We search 9 crystals of two elements for a minimum direct gap of 2.8 eV, within 0.1 eV, calculating one candidate at a time with TM in VASP. The geometries come from an earlier relaxation with HSE06+D3. The candidates and their known mean atomic masses are as follows.

```
candidate,mean atomic mass (u)
RuO4 (C2/c),33
Sb2S3 (Pnma),68
CO2 (R-3c),15
InSe (P6_3/mmc),97
GeI3 (R-3),113
CS14 (R-3m),31
GaSe (P-6m2),74
MoS2 (P6_3/mmc),53
SbS2 (C2/m),62
```

Earlier results for crystals of two elements show that those with a higher mean atomic mass mostly have a smaller minimum direct gap. This guides the choice among the candidates.

We begin with GeI3. Its minimum direct gap comes out as 2.3 eV.

The result is below the target. We turn to InSe, whose mean atomic mass is lower at 97 u, and obtain 0.8 eV.

Contrary to the expectation from its mean atomic mass, InSe is further from the target. We continue with this in mind. Since the value falls short of the target, SbS2 follows, with a lower mean atomic mass of 62 u. It yields 0.9 eV.

Too low. The next candidate should have a lower mean atomic mass, so we take CS14 (31 u). Its result is 2.8 eV.

That settles the search: this crystal is the one wanted.